Which of the films that contain silicon meets a set electron affinity

This search looked for an electron affinity of 2.210 eV, within 0.100 eV, among 10 films that contain silicon. The electron affinity was computed candidate by candidate with PBEsol+D3(BJ) in GPAW. The geometries came from an earlier relaxation with PBEsol. The band gap of each candidate was known from earlier calculations and is listed below.

```
candidate       crystal structure              film  band gap (eV)
SnSiO4(100)               P-42_1m             6.7 Å           1.94
SiO2(010)                      Cc             4.4 Å           5.88
Si3SnC4(11-20)               P3m1             8.0 Å           0.29
Si3N4(0001)                P6_3/m             4.4 Å           1.29
SiGeO4(100)                  C2/m            13.1 Å           0.16
ZnSiO3(100)                  C2/m            11.8 Å           1.52
MgSiAs2(110)                I-42d             6.3 Å           0.37
ZnSiN2(11-20)                P3m1             7.6 Å           1.09
SiC(10-10)                 P6_3mc  10.7 Å, H-capped           2.53
Si2GeC(010)                    Cm             3.4 Å           0.81
```

For films that contain silicon, earlier results indicated that the electron affinity was mostly smaller when the band gap was larger. Candidates were picked on that basis.

The first candidate was Si2GeC(010), with a calculated electron affinity of 4.041 eV.

Since the value exceeded the target, SiC(10-10) was chosen for its larger band gap of 2.53 eV. Its result was 2.345 eV.

The result lay above the target. The next candidate, SiO2(010), had a larger band gap (5.88 eV) and gave 2.159 eV.

This was the crystal sought, and the search for 2.210 eV ended after three runs.